## Screening crystals of two elements for a target bulk modulus

Which of 9 crystals of two elements has a bulk modulus of 216.65 GPa, within 8.00 GPa? The bulk modulus is calculated for one candidate at a time with vdW-DF in SIESTA 5.4.2. From earlier calculations, the volume per atom of every candidate is already known, as listed below.

```
candidate,volume per atom (Å³)
LiMg (P4/mmm),20.7
ZnO (zinc blende),12.9
Si3N4 (I-43d),10.0
TaCo3 (Cu3Au type),12.4
LiMg (CsCl type),20.6
OsS2 (Pa-3),16.0
LiAg (CsCl type),16.7
Co3Mo (Cu3Au type),11.9
ZnO (P4_2/mnm),13.4
```

Earlier results for crystals of two elements show that those with a larger volume per atom mostly have a lower bulk modulus. This guides the choice of candidates. Starting with Co3Mo, the calculation gives 241.91 GPa. Too high. Moving to a larger volume per atom, the next choice is ZnO (P4_2/mnm) (13.4 Å³), which yields 123.22 GPa. Linear estimate from the last two results: a volume per atom of about 12.2 Å³. Nearest among those left is TaCo3 with 12.4 Å³. Its result is 235.57 GPa. A straight line through the last two results puts the target at a volume per atom of about 12.6 Å³. Of the candidates left, ZnO (zinc blende) comes nearest (12.9 Å³), and it gives 139.31 GPa. In total, four runs were made. The results of those runs and the rule used to choose candidates suggest that the wanted crystal should have a volume per atom from 12.4 Å³ to 12.9 Å³. No candidate left untried lies in that range. The closest result was 235.57 GPa, for TaCo3.